Which pressure gives Co2NiRuSi8 (R3m) a lattice parameter c of 37.967 Å within 0.020 Å? Runs with PBEsol in VASP answer this. Only the settings 0, 2.5, 5 and 7.5 GPa are available for runs.

At 0 GPa the value is 38.261 Å.

2.5 GPa comes next, because the value is too high and pressure usually shortens the lattice parameters. It yields 38.109 Å.

A straight line through the last two runs reaches the target at about 4.8 GPa. The nearest available setting, 5 GPa, gives 37.969 Å.

That matches 37.967 Å within tolerance, and the search stops here, after three runs.